### A prescribed density for GaAs (zinc blende) and the share of Ga replaced by In required to reach it

The aim is to find the share of Ga replaced by In that brings the density of GaAs (zinc blende) to 5.167 g/cm³, within 0.020 g/cm³. This is done by a sequence of calculations with PBE in GPAW. The settings open to calculation are restricted to 0, 25, 50, 75 and 100 %.

The first run, at 0 %, gives 5.007 g/cm³. The first run was made at the outermost setting available, and the value it gave lies below the target. Only settings on one side therefore remain, and the next run is made at 50 %, which gives 5.213 g/cm³. With the target enclosed by the runs at 0 % and 50 %, the intermediate setting 25 % is chosen next. It gives 5.114 g/cm³. The search ends without a setting that satisfies the tolerance. The target of 5.167 g/cm³ is enclosed by the results for 25 % and 50 %, two neighbouring settings, and the smaller deviation is found at 50 %, where the value is 5.213 g/cm³. Linear interpolation places the target at about 38 %.

For reference, the runs are summarised below in the sequence in which they were made.

```
share replaced (%)  density (g/cm³)
0                             5.007
50                            5.213
25                            5.114
```